### Adjusting the pressure to set the volume per atom of La2ScInO6 (P2_1/c)

The question here is which pressure brings the volume per atom of La2ScInO6 (P2_1/c) to 13.25 Å³ within 0.04 Å³, and we address it with HSE06 in the unnamed code. Only the settings 0, 3, 6 and 9 GPa were available for the calculations, and any answer must be drawn from them.

The first run, at 0 GPa, gives 13.63 Å³. The value so far was too high. Because pressure lowers the volume per atom, the next run used 3 GPa, which gave 13.39 Å³. From the last two runs, a linear estimate puts the target at roughly 4.8 GPa. At 6 GPa, the closest setting available, the result is 13.17 Å³. Neither 3 GPa nor 6 GPa meets the target within the tolerance, even though these neighbouring settings give results on either side of 13.25 Å³. The smaller deviation belongs to 6 GPa, which gives 13.17 Å³, while a straight line between the two results reaches the target near 4.9 GPa.